Among 12 crystals that contain nitrogen, I look for a bulk modulus of 113.11 GPa within 6.00 GPa. Each candidate is calculated in turn with PBE in VASP 6.6.1.

Earlier calculations give the volume per atom for each candidate, as summarised below.

```
candidate	structure	volume per atom (Å³)
YInN2	P-4m2	17.224
YAl2InN4	P-42m	13.633
Sc2BN3	I4/mmm	10.836
Sc3GaN4	R-3m	11.090
TiGa3N4	Pm-3m	9.961
Ca3SbN	Pm-3m	23.148
SiSnN2O	Cc	15.284
Al6AsPN4	Cm	13.564
Sc2Al2InN5	C2/m	10.652
Zr4C3N	Pm-3m	12.832
Y2Sc3AlN6	Pmmm	12.289
Ta2NbN3	R32	10.939
```

Since earlier results for crystals that contain nitrogen mostly pair a larger volume per atom with a lower bulk modulus, I use the volume per atom to pick which candidate to try.

Zr4C3N is calculated first and gives 230.64 GPa.

With the result above the target, I move to YInN2, whose volume per atom of 17.224 Å³ is larger. The calculation gives 112.68 GPa.

This crystal is the one sought, as its value is close enough to 113.11 GPa to meet the tolerance.